At which thickness of a film with (110) faces does the density of states near the Fermi level of LaAs (rock salt) reach 0.345 states/eV per atom, within 0.010 states/eV per atom? PBE calculations in PySCF answer this. The answer is limited to the computed settings, which are 6.6, 11, 15.3 and 19.7 Å.

First run: 19.7 Å, giving 0.228 states/eV per atom.

A value below the target at the end of the range leaves only one direction open. The run with 11 Å comes next and gives 0.347 states/eV per atom.

This satisfies the tolerance. No more settings are tried.